For NiCuS2 (P3m1), the share of S replaced by Se is varied until the volume per atom comes to 15.758 Å³ within 0.100 Å³, with each run calculated by PBEsol in the unnamed plane-wave code. At present, the calculations can be carried out at 0, 16.7, 50, 83.3 and 100 % only.

The first run, at 50 %, gives 16.599 Å³. As the value is above the target and the direction is not yet known, a run at 16.7 % follows. The result is 15.697 Å³. Being within the tolerance, this result concludes the search.